### NaMgBO3 (C2/c): transverse strain against strain along [100] under uniaxial stress

Target: transverse strain of NaMgBO3 (C2/c) at 0.073 % ± 0.010 %. Variable: strain along [100] under uniaxial stress. Method PBE, program VASP 6.6.1. Runs are available only at -1, -0.5, +0.5 and +1 %.

Start at +1 %. Result: −0.136 %.

Because a crystal that is stretched in one direction usually shrinks across it, a value that is too low calls for a step toward −0.5 %. Run at −0.5 %: 0.072 %. The result is close enough to 0.073 %. Search ends.